### Finding a crystal with a wanted elastic constant C33 among crystals that contain sulfur

An elastic constant C33 of 45.59 GPa, within 10.00 GPa, is wanted from one of 12 crystals that contain sulfur. Calculations with CHGNet 0.3.0 in the chgnet package test the candidates one after another.

Earlier calculations give the volume per atom of each candidate:

```
candidate,structure,volume per atom (Å³)
Mn3SO6,R-3,11.05
MgS,wurtzite,23.14
Zn2SeS,P-4m2,21.79
V3GeS4O,P-6m2,17.49
Bi2SO2,I4/mmm,18.17
CrSO6,P4/mmm,11.25
ZnCu2GeS4,I-42m,19.05
Hg2SeS,P-4m2,28.66
NaCrS2,P-3m1,18.15
LiCrS2,P-3m1,16.04
Ni3GeS4O,P-6m2,15.38
Cd2SeS,P-4m2,27.96
```

Earlier results for crystals that contain sulfur link the two properties: a larger volume per atom usually means a lower elastic constant C33. We use this to choose.

We start with NaCrS2, which gives 58.54 GPa.

The value is too high. Next comes ZnCu2GeS4, whose volume per atom is larger, at 19.05 Å³. It gives 76.55 GPa.

ZnCu2GeS4 breaks the rule, since its result moved away from the target. The volume per atom alone does not decide. We continue. Since the value is too high, the next candidate has a larger volume per atom. That is Zn2SeS, with 21.79 Å³. Its result is 62.14 GPa.

With a straight line through the last two results, we expect the target near a volume per atom of 24.94 Å³. We take MgS (23.14 Å³) and get 72.90 GPa.

With MgS, the value moved away from the target. So the volume per atom does not settle the result by itself. We keep searching. Since the value is too high, the next candidate has a larger volume per atom. That is Cd2SeS, with 27.96 Å³. Its result is 54.58 GPa.

This crystal fits. No further candidate is needed.